### Tuning the volume per atom of BaAlSi (P-6m2) by changing the biaxial strain in the (0001) plane

In this example we wanted to know at which biaxial strain in the (0001) plane the volume per atom of BaAlSi (P-6m2) reached 27.51 Å³, within 0.04 Å³. We answered this with r2SCAN calculations in VASP. We could only run calculations at -1.5, -1, -0.5 and 0 %, so we limited the search to these settings.

As a starting point we chose -1.5 %. The result was 27.22 Å³. We were too low at this stage. Since stretching a crystal usually gives it more volume, we moved to -0.5 %, on the side that should correct this. That run gave 27.63 Å³. From the last two points, a straight line gave about -0.79 % for the target. The nearest available setting was -1 %. It gave 27.43 Å³. No available setting gave a value within the tolerance. The target of 27.51 Å³ was between the results for -1 % and -0.5 %, and since these two were neighbours, there was nothing left to test between them. We recorded -1 % as the closest, with 27.43 Å³, and noted that a straight line between the two results crossed the target at about -0.80 %.